A worked example: the volume per atom of Li2VCrO4 (C2/m) as a function of the strain along [001] under uniaxial stress

Using PBE in VASP 6.6.1, we will search for the strain along [001] under uniaxial stress at which the volume per atom of Li2VCrO4 (C2/m) comes to 8.89 Å³, allowing a deviation of 0.02 Å³. Before you choose, check which settings are available. The calculations exist only for -3, -1.5, 0, +1.5 and +3 %.

As a first run, we take 0 %. This gives 8.84 Å³. So far the value is too low. Since stretching a crystal usually gives it more volume, the next setting should lie on the side this points to, so we try +1.5 %. It gives 8.92 Å³. At the end we have to accept that no setting fits. The target, 8.89 Å³, falls between the results for the neighbouring settings 0 % and +1.5 %, and neither is within the tolerance. Closest is +1.5 %, at 8.92 Å³. If we join the two results with a straight line, it crosses the target at about +0.9 %.